Mean nearest-neighbour distance of Na2HfZnO4 (C2/m) as a function of shear strain between [010] and [100]

Target: a mean nearest-neighbour distance of 2.1561 Å (within 0.0006 Å) for Na2HfZnO4 (C2/m). The shear strain between [010] and [100] is varied and each setting is calculated with PBEsol in VASP. The answer is limited to the computed settings, which are 0, +1.2, +2.4 and +3.6 %.

The search begins at +2.4 % with a result of 2.1618 Å.

The value is above the target. With one point the direction is unknown, so the next run is at +3.6 %, giving 2.1563 Å.

The result meets the target of 2.1561 Å within the tolerance. The search is complete.